### Screening of crystals of three elements by volume per atom

Among 8 crystals of three elements, a crystal with a volume per atom within 0.50 Å³ of 19.03 Å³ is sought. Each candidate is calculated in turn with rev-vdW-DF2, using VASP. For all candidates, the mean atomic mass is known in advance:

| candidate | mean atomic mass (u) |
|---|---|
| Hf2InN (P6_3/mmc) | 121.5 |
| Fe6Se5S (Pm) | 63.5 |
| LiFeI4 (C2/m) | 95.1 |
| CuSbH4 (Cmmm) | 31.6 |
| TiPtS4 (P2/m) | 61.9 |
| FeBN2 (P-3m1) | 23.7 |
| Zn3CdCl8 (R-3m) | 49.3 |
| AlPN2 (Pmma) | 21.5 |

Among crystals of three elements, a higher mean atomic mass has mostly gone with a larger volume per atom in earlier results, and the search uses this as a guide.

The search begins with CuSbH4. Its volume per atom is 10.74 Å³. This is too low, so a crystal with a higher mean atomic mass is next: TiPtS4, with a mean atomic mass of 61.9 u. It gives 18.92 Å³. With a result inside the tolerance, this is the crystal sought, found after two runs.